Adjusting the share of In replaced by Au to reach a target lattice parameter c in In2O3 (R-3c)

For In2O3 (R-3c), a lattice parameter c of 14.5606 Å is wanted, with a tolerance of 0.0008 Å. The share of In replaced by Au is changed from run to run, and the lattice parameter c is calculated each time with PBE0 in the unnamed plane-wave code. Calculations can be run only at the following settings: 0, 3.57, 6.25 and 25 %.

The search is started at 0 %, where 14.5585 Å is obtained.

The first run was made at an end of the range, and the value obtained was too low. Only the settings on one side therefore remain, so 3.57 % is tried next. It gives 14.5590 Å.

The next setting is found with a straight line through the last two runs, which meets the target at about 15.0 %. At 6.25 %, the nearest setting available, a value of 14.5611 Å is obtained.

The difference from the target, 14.5606 Å, is now within the tolerance, so the search can be ended.